### Finding the share of Te replaced by Se that gives Te (P3_121) a chosen linear thermal expansion coefficient at 300 K

We want to know at which share of Te replaced by Se the linear thermal expansion coefficient at 300 K of Te (P3_121) comes to 14.9 ×10⁻⁶/K, allowing a deviation of 0.2 ×10⁻⁶/K. Calculations with PBEsol in VASP give the answer. Keep in mind that the settings are fixed in advance. Only 0, 16.7, 50, 83.3 and 100 % can be used.

The search begins with a run at 0 %, which gives 14.4 ×10⁻⁶/K. The first run used a setting at one end of the range, and its value came out too low. Only settings on one side remain, so the next run uses 16.7 %. It gives 15.0 ×10⁻⁶/K.

That is close enough to 14.9 ×10⁻⁶/K, and no further runs are needed. For exactly 14.9 ×10⁻⁶/K, interpolation between the runs gives a setting of about 13.9 %.